**Locating a crystal with a chosen band gap among crystals that contain lead**

We searched 11 crystals that contain lead for a band gap of 2.753 eV (within 0.100 eV). The band gap of each candidate was computed in turn with r2SCAN in GPAW.

Each candidate's formation energy is already available from earlier calculations, and we list these values here.

```
candidate    structure  formation energy (eV/atom)
Ba3HfPb2O9      P4/mmm                      -2.480
Mg5PbTe2Se4         Cm                      -1.134
SiPb             I-4m2                       0.584
ScTaPb2O6       P4/mmm                      -2.542
SrPt2PbO6        P-6m2                      -1.154
ZnBePb2As4          P1                      -0.110
Ba4SnPbO8         Cmmm                      -2.399
Hg3PbTe4         P-43m                      -0.197
Rh3Pb2Se2         R-3m                      -0.391
BaPtPb           P2_13                      -0.775
HfAl2PbO6          R32                      -2.749
```

In earlier results for crystals that contain lead, candidates with a higher formation energy mostly had a smaller band gap, so we let the formation energy steer the search.

For ScTaPb2O6, the first candidate, we obtain 2.443 eV.

This is too low, so we turn to a crystal with a lower formation energy: HfAl2PbO6, whose formation energy is -2.749 eV/atom. It gives 2.783 eV.

This meets the target of 2.753 eV within the tolerance, so the search ends with this crystal.